We have 10 crystals of space group R3 that contain oxygen and want one with an elastic constant C44 of 76.0 GPa, allowing 2.0 GPa. Calculations with MACE-MPA-0 in MACE are made for one candidate at a time. For each candidate, the table lists the formation energy from earlier calculations.

| candidate | formation energy (eV/atom) |
|---|---|
| LiHf2BiO6 | -2.846 |
| MgZn5O6 | -1.773 |
| NaLiNb2O6 | -2.600 |
| Sc2TiBiO6 | -2.906 |
| NaZr2BiO6 | -2.717 |
| Al2In2S3O3 | -1.342 |
| Lu4Y2O9 | -3.726 |
| LiTiSnSbO6 | -2.103 |
| Mg2TiSiO6 | -2.909 |
| AlInSn2O6 | -1.861 |

We let earlier results for crystals of space group R3 that contain oxygen guide the choice. In those, a higher formation energy mostly came with a lower elastic constant C44. The search opens with LiTiSnSbO6. Its elastic constant C44 is 39.7 GPa. We fall short of the target, so the next candidate is Mg2TiSiO6, with a lower formation energy of -2.909 eV/atom. Its result is 77.1 GPa. The search is finished, since this crystal comes close enough to 76.0 GPa. It took two runs.